The task is to find, among 10 crystals that contain selenium, a crystal whose band gap is 4.414 eV to within 0.100 eV. Each candidate is calculated in turn with r2SCAN, using GPAW.

We can use the mean atomic mass, which is already known for all candidates, and which the table below lists.

```
candidate    structure  mean atomic mass (u)
AlInSe3             Cm                 75.74
CsLuSeS           P2/m                104.73
Li2MgSnSe3S         Pc                 53.23
PtGe2Te2Se        Imm2                112.42
CdHgPbTe2Se         Cm                142.40
Cs4Te3Se3           P1                115.14
Cu2HgPbSeS3         Cm                 88.75
K2CdSe2O6         R-3m                 40.41
Ga4SiGeSe2         I-4                 67.19
Bi2SeSI2        Pmc2_1                130.47
```

Among crystals that contain selenium, earlier results show that the band gap is mostly smaller when the mean atomic mass is higher, which gives us a sensible order in which to test the candidates.

Our first choice is Bi2SeSI2. Its band gap is 1.910 eV. That falls short of the target, so we move to Ga4SiGeSe2, which has a lower mean atomic mass of 67.19 u. The calculation gives 1.159 eV. The result for Ga4SiGeSe2 moved away from the target, against the rule of thumb, so the mean atomic mass is not all that counts. We continue the search. Because the value is below the target, we look for a lower mean atomic mass and take K2CdSe2O6 (40.41 u). Its result is 4.442 eV. That makes this crystal the one sought, and no further candidates need to be checked.